There are 13 crystals of space group Amm2 that contain phosphorus. We need one with a density of 3.5 g/cm³ within 0.1 g/cm³. Each candidate is run separately with PBE in Quantum ESPRESSO. Known mean atomic mass for all candidates:

```
candidate    mean atomic mass (u)
Ga3InAsP3                      61
Ba8Bi2AsP                     135
Ga4As3P                        67
AlGa3Sb2P2                     68
Al3GaSbAs2P                    57
Al3GaAs3P                      51
K4Ag2AsP                       60
In4As3P                        89
Ta2Nb3P5                       80
Al2Ga2AsP3                     45
AlGa3Bi2P2                     90
K4Li2AsP                       35
In4SbP3                        84
```

Earlier results for crystals of space group Amm2 that contain phosphorus show that a higher mean atomic mass mostly goes with a higher density. This guides the choice. Run 1 is AlGa3Bi2P2. The density comes out at 5.6 g/cm³. Above target. Next candidate: Al3GaSbAs2P, whose mean atomic mass is lower at 57 u. Result: 3.9 g/cm³. A straight line through the last two results puts the target at a mean atomic mass of about 49 u. Of those left, Al3GaAs3P comes nearest (51 u). It gives 3.7 g/cm³. Too high. We choose Al2Ga2AsP3, with a lower mean atomic mass of 45 u. It gives 3.5 g/cm³. The target was 3.5 g/cm³. This crystal meets it, so the search stops.